We want to find the biaxial strain in the (0001) plane at which Ti2V2WC5 (R3m) attains a density of 7.477 g/cm³, to within 0.020 g/cm³. This is done with a series of calculations using PET-MAD-S 1.6 in UPET. For this question we are restricted to runs at 0, +0.8, +1.6 and +2.4 %.

A first calculation at +1.6 % returns 7.373 g/cm³. The result up to this point is too low. It is known that stretching a crystal usually lowers its density, so the setting has to be shifted accordingly, and with 0 % the calculation gives 7.522 g/cm³. Drawing a straight line through the two latest results, we expect the target near +0.48 %. We therefore run at +0.8 %, the closest setting available, and obtain 7.447 g/cm³. No available setting reaches the target. The two neighbouring settings 0 % and +0.8 % bracket 7.477 g/cm³, yet both results miss it by more than the tolerance. Of these, +0.8 % comes closest with 7.447 g/cm³, and a linear interpolation places the target at about +0.48 %.